Our question: at what strain along [1-100] under uniaxial stress does the Fermi velocity of Ru (hcp) reach 6.40 ×10⁵ m/s, within 0.01 ×10⁵ m/s? We answer it with PBEsol calculations in VASP. The available settings are 0, +1.2, +2.4 and +3.6 %. No values in between can be computed here.

Our starting point is 0 %. There the value is 6.59 ×10⁵ m/s.

The first run sat at the edge of the available settings. Its result was too high, so every remaining candidate lies on one side. We try +1.2 % and get 6.54 ×10⁵ m/s.

Fit a straight line to the last two points. The target falls at roughly +4.6 %. So we run at +3.6 %, the nearest setting. We get 6.40 ×10⁵ m/s.

This is within the tolerance, and the search ends. In total we made three runs.